Among 9 crystals of space group Cm, one is sought whose effective electron mass equals 0.39 mₑ within 0.04 mₑ. The candidates are calculated one after the other with TASK in VASP 6.6.1. Before these calculations, the structures were relaxed with r2SCAN. The band gap of each candidate is known from earlier calculations and is listed below.

| candidate | band gap (eV) |
|---|---|
| LaSc3Bi2O9 | 3.43 |
| K2TaNbO6 | 3.08 |
| Al2InAsP2 | 2.44 |
| ZnAlCuSe3 | 1.84 |
| LuScC3N6 | 3.08 |
| Al5Ga3Sb4As4 | 0.68 |
| ZnInCuSe3 | 0.69 |
| Al2InBiP2 | 1.48 |
| ScZnCuSe3 | 1.68 |

The choice is guided by earlier results for crystals of space group Cm: where the band gap is larger, the effective electron mass is mostly larger as well.

The first crystal calculated is ScZnCuSe3, with a result of 1.12 mₑ. The result lies above the target. The next choice is therefore Al5Ga3Sb4As4, whose band gap of 0.68 eV is smaller. Its result is 0.22 mₑ. The last two results, joined by a straight line, point to a band gap of about 0.87 eV. The nearest candidate left is ZnInCuSe3 (0.69 eV), which gives 0.12 mₑ. The value for ZnInCuSe3 departs from the target, contrary to expectation from the band gap. Other factors evidently play a part. The search proceeds. As the value falls short of the target, the next candidate should have a larger band gap. This is Al2InBiP2, at 1.48 eV, which gives 0.37 mₑ. This crystal is therefore the one sought, and the search ends.